The question considered here is which of 12 films with (100) faces reaches a surface energy of 2.11 J/m² to within 0.09 J/m². Calculations in CP2K with PBE address it, candidate by candidate.

Earlier calculations provide the mean nearest-neighbour distance for every candidate. These values are collected below.

| candidate | crystal structure | film | mean nearest-neighbour distance (Å) |
|---|---|---|---|
| TiTaSi2(100) | Cmmm | 10.7 Å | 2.57 |
| PtGe(100) | Pnma | 11.5 Å | 2.52 |
| HfSiO(100) | P4/nmm | 6.5 Å | 2.22 |
| OsB2(100) | Pmmn | 7.2 Å | 1.90 |
| GeSn(100) | Fmmm | 11.0 Å | 2.76 |
| LaTaO4(100) | I-4m2 | 4.0 Å | 1.97 |
| TiPdSi2(100) | P2_1/m | 9.7 Å | 2.45 |
| InSn2(100) | P2_1 | 8.9 Å | 3.12 |
| ZrSe2(100) | Pca2_1 | 10.0 Å | 2.60 |
| TiNbSi2(100) | Immm | 5.4 Å | 2.58 |
| AlNiPdBi(100) | Pmn2_1 | 8.3 Å | 2.53 |
| TaMoN(100) | P4/nmm | 6.2 Å | 2.09 |

Among films with (100) faces, a larger mean nearest-neighbour distance has generally been found to accompany a lower surface energy in earlier results. The selection of candidates is guided accordingly.

For AlNiPdBi(100), the first crystal considered, the surface energy comes out as 0.94 J/m². The result is below the target, which points to a crystal with a smaller mean nearest-neighbour distance. For TaMoN(100), with a mean nearest-neighbour distance of 2.09 Å, the value obtained is 3.14 J/m². Linear estimation from the two latest results indicates a mean nearest-neighbour distance of about 2.30 Å. Of those remaining, HfSiO(100) (2.22 Å) is the nearest, and it gives 1.07 J/m². Judging from the results and the rule that guided the search, the wanted crystal should have a mean nearest-neighbour distance between 2.09 Å and 2.22 Å. Since no untried candidate falls in this range, the search stops at this point. In all, three runs were made. The closest was TaMoN(100), at 3.14 J/m², compared with a target of 2.11 J/m².